For Cu (Pm-3m), the question is what volume per atom gives a pressure of 16.4 GPa, within 1.0 GPa. Runs at different settings were calculated in VASP with RPBE. No settings other than 12.769, 14.511, 15.091 and 16.252 Å³ can be used in the calculations.

Starting at 16.252 Å³, the calculated value is -7.3 GPa.
At this stage the value is too low. Since a smaller volume means a higher pressure, the search moved to 14.511 Å³, and the calculation there gave 0.6 GPa.
This moved in the right direction, but not by enough. A run further on, at 12.769 Å³, gives 16.2 GPa.
With this value inside the tolerance, the search is finished.